Our goal: tune the share of P replaced by As until the transverse speed of sound of InP (zinc blende) comes to 1.50 km/s, to within 0.04 km/s. Each run is a GFN1-xTB calculation done in tblite 0.8.0. The settings we can run are 0, 25, 50, 75 and 100 %, and those are the only ones available to us.

At 25 %, our first calculation comes out at 2.12 km/s. The value is above the target, and one point doesn't show us the direction. A second run at 0 % gives 2.36 km/s. From the last two runs, a linear estimate says about 90 %. We go to 100 %, as close as we can get, and the result is 1.52 km/s. So 100 % does it, with 1.52 km/s. We got there in three runs.

Laid out in order, the runs look like this.

| share replaced (%) | transverse speed of sound (km/s) |
|---|---|
| 25 | 2.12 |
| 0 | 2.36 |
| 100 | 1.52 |